The density of states near the Fermi level of CuPd2Sn (Pmmm) as a function of share of Pd replaced by Ni

The aim was to find the share of Pd replaced by Ni at which CuPd2Sn (Pmmm) has a density of states near the Fermi level of 0.569 states/eV per atom, to within 0.005 states/eV per atom, using PBEsol calculations in the unnamed plane-wave code. The available runs are restricted to 0, 25, 62.5, 87.5 and 100 %, and intermediate settings were not computed.

Starting at 0 %, we obtain 0.455 states/eV per atom. With the first run at an extreme setting giving too low a value, there was only one way to go, and 25 % was run next, giving 0.488 states/eV per atom. By a linear estimate from the last two results the target lies near 86 %, so the next run was at 87.5 %, the closest available, giving 0.555 states/eV per atom. Since the value moved toward the target without reaching it, we went on to 100 %, which yields 0.567 states/eV per atom. With this the target of 0.569 states/eV per atom is met within the tolerance, and the search is complete.

The table below lists all runs described above, in the order in which they were made.

\begin{tabular}{lr}
\hline
share replaced (\%) & DOS within 0.4 eV of the Fermi level (states/eV per atom) \\
\hline
0 & 0.455 \\
25 & 0.488 \\
87.5 & 0.555 \\
100 & 0.567 \\
\hline
\end{tabular}